Out of 10 crystals that contain chlorine, one is sought whose maximum zone-centre phonon frequency without LO shift equals 286.75 cm⁻¹ within 10.00 cm⁻¹. The maximum zone-centre phonon frequency without LO shift is computed candidate by candidate with PBEsol in GPAW 26.7.0. The table below lists the volume per atom for each candidate. These values come from earlier calculations.

```
candidate,structure,volume per atom (Å³)
Cs5Br4Cl,I4/m,45.5
CaClF,P4/nmm,16.7
Li2BrCl,P4/mmm,18.2
Na3ClO,Pm-3m,18.1
LiAgCl2,R-3m,18.5
Sr2SbCl,P4/mmm,33.5
Ag3Br2Cl,P-6m2,22.4
Mg2BiCl,R3m,26.3
CuCl,zinc blende,18.7
ZnCdNCl,R3m,17.8
```

In crystals that contain chlorine, the maximum zone-centre phonon frequency without LO shift and the volume per atom have mostly varied in opposite directions in earlier results. The search relies on this tendency when choosing candidates.

The calculation begins with Mg2BiCl and yields 257.67 cm⁻¹. Too low a value calls for a smaller volume per atom. The candidate Ag3Br2Cl, with 22.4 Å³, is calculated next and gives 163.44 cm⁻¹. For Ag3Br2Cl, the value moved the wrong way. The volume per atom alone does not determine the result. Further candidates are examined. Since the result is too low, a candidate with a smaller volume per atom is chosen. CaClF has a volume per atom of 16.7 Å³ and gives 338.85 cm⁻¹. Drawing a straight line through the two latest results gives a volume per atom of roughly 18.4 Å³. Among those left, LiAgCl2 lies nearest, at 18.5 Å³. It yields 278.62 cm⁻¹. This crystal meets the target of 286.75 cm⁻¹ within the tolerance. Four runs were needed in total.